At which share of Ge replaced by Si does the formation energy of Ge5Sn3 (R3) come to 0.2072 eV/atom, within 0.0060 eV/atom? We determine this with r2SCAN in GPAW. The available settings are 0, 20, 60, 80 and 100 %, and no others.

The search begins at 20 %, where the result is 0.2230 eV/atom.

The result exceeds the target, but one run alone does not indicate the direction. A second run at 60 % gives 0.2838 eV/atom.

We reverse direction and run at 0 %, since the last step leads away from the target. This yields 0.2052 eV/atom.

With this value inside the tolerance, no further run is needed.

An interpolation between the runs places exactly 0.2072 eV/atom at about 2.2 %.